We want to find the share of I replaced by Cl at which ZnTl2I4 (P2_1) has a lattice parameter b of 7.99 Å, to within 0.02 Å, using PBE calculations in VASP 6.6.1. Calculations are available only at the following settings: 0, 50, 75 and 100 %.

Starting at 0 %, the result is 8.32 Å. Starting at the limit of the range, the first run gave too high a value. The remaining settings all lie on one side of it. Of these, 75 % comes next. Its run gives 7.95 Å. The target lies between the results at 0 % and 75 %, so we try 50 %, which lies between them. It gives 8.05 Å. The search ends without a match. The target of 7.99 Å lies between the results for 50 % and 75 %, two neighbouring settings, yet neither is close enough. Of the two, 75 % comes nearest, with 7.95 Å. Interpolating linearly between them places the target at roughly 65 %.